**Searching crystals of space group Pmm2 for a chosen mean nearest-neighbour distance**

Among 11 crystals of space group Pmm2, we calculate the mean nearest-neighbour distance of one candidate at a time with PET-OMat-S in UPET 0.3.1, looking for one within 0.0300 Å of 2.5590 Å.

Each candidate's mean atomic mass is known in advance, as the table shows:

| candidate | mean atomic mass (u) |
|---|---|
| Ti2TaVO8 | 38 |
| V3Al2Mo3 | 62 |
| Sr2LaNbO6 | 50 |
| MnIrB4 | 48 |
| Fe2Co3Ni2Pd | 64 |
| Co5Ru3Si2Ge2 | 67 |
| BaSrTi2O6 | 42 |
| CuAuSnBi | 147 |
| PdPtS2 | 91 |
| V3Cr3Ga2 | 56 |
| TaNb5N6 | 61 |

Earlier results for crystals of space group Pmm2 offer a useful guide: those with a higher mean atomic mass mostly have a larger mean nearest-neighbour distance as well.

The search begins with MnIrB4, giving 1.8934 Å.

Since the value falls short, we look for a higher mean atomic mass and choose CuAuSnBi, with 147 u. Its result is 2.7095 Å.

The value lies above the target. A crystal with a lower mean atomic mass should help, so PdPtS2 (91 u) is next, giving 2.3348 Å.

The trail ends here without a match. The pattern in the data points to a mean atomic mass somewhere between 91 u and 147 u, but no candidate that is still untested lies in that range. Of the crystals we did try, CuAuSnBi came nearest, with 2.7095 Å.